## Finding the thickness of a film with (10-10) faces that gives InSb (wurtzite) the wanted ionisation energy

The goal is an ionisation energy of 4.51 eV, within 0.01 eV, for InSb (wurtzite). The setting to adjust is the thickness of a film with (10-10) faces, and each run uses PBEsol in VASP. Runs can only be set up at the following settings: 4, 8, 12 and 15.9 Å.

A first calculation at 12 Å yields 4.55 eV. With the result above the target and only one run done, the direction is unclear. A run at 4 Å gives 4.85 eV.

Wrong direction. On the other side, at 15.9 Å, the result is 4.52 eV. Since this is within the tolerance, no further runs are needed. In total the search took three runs.